This search looks for the biaxial strain in the (0001) plane that brings the band gap of MgPb2SeS2 (P-3m1) to 1.677 eV within 0.020 eV, using VASP with PBE0. The geometries going into these calculations come from a prior relaxation with PBEsol. You can choose from 0, +1, +2 and +3 %. Other settings cannot be run.

To begin, we calculate at 0 %. The result is 1.362 eV.

With the first run at the end of the range already too low, every remaining candidate lies on one side. The workflow picks +2 % and obtains 1.666 eV. Since the value is within the tolerance, the workflow stops at this point.